The uniaxial stress of NbIr6W (P-6m2) should come to 6.487 GPa, within 1.000 GPa. Runs with PBEsol in VASP search for the strain along [0001] under uniaxial stress that gives it. Runs are possible only at -2, -1, +1 and +2 %.

At -1 %, the first run gives -6.303 GPa.

The current result is too low. This points to +1 %, because more stretching needs more tensile stress, and the run at +1 % gives 6.053 GPa.

That is close enough to the target of 6.487 GPa, and the search stops after two runs.